The question addressed was at which strain along [001] under uniaxial stress the volume per atom of Si3Ge2PbC2 (Pm) attains 17.61 Å³, within 0.02 Å³. It was answered by PBE calculations performed with GPAW 26.7.0. Only the settings -1, 0, +1 and +2 % can be used for the runs.

A first calculation was made at 0 %, yielding 17.51 Å³. So far the result is too low. It is known that stretching a crystal usually gives it more volume. Accordingly, +1 % is chosen as the next setting, and 17.62 Å³ is obtained.

The tolerance is met, and the search is concluded with two runs in total. By interpolation between the runs, exactly 17.61 Å³ would be reached at about +0.91 %.